Dependence of the minimum direct gap of TaVO5 (P2/m) on the biaxial strain in the (001) plane

The question is at which biaxial strain in the (001) plane the minimum direct gap of TaVO5 (P2/m) reaches 1.371 eV, within 0.009 eV. Calculations with PBE in CP2K 2026.2 provide the answer. Before the calculations, the structures were relaxed with PBEsol. Calculations are available only at 0, +1, +2 and +3 %, so the search is confined to these settings.

At 0 %, the initial run yields 1.455 eV. With the first run placed at one end of the range of settings and its result too high, the remaining candidates all lay on one side, and the following run, at +1 %, gave 1.401 eV. A straight line through the last two results reaches the target at about +1.6 %. The nearest available setting is +2 %, which gives 1.355 eV. No available setting meets the target of 1.371 eV within the tolerance. It falls between the results of the adjacent settings +1 % and +2 %, of which +2 % comes closest with 1.355 eV. Linear interpolation between them places the target at roughly +1.7 %.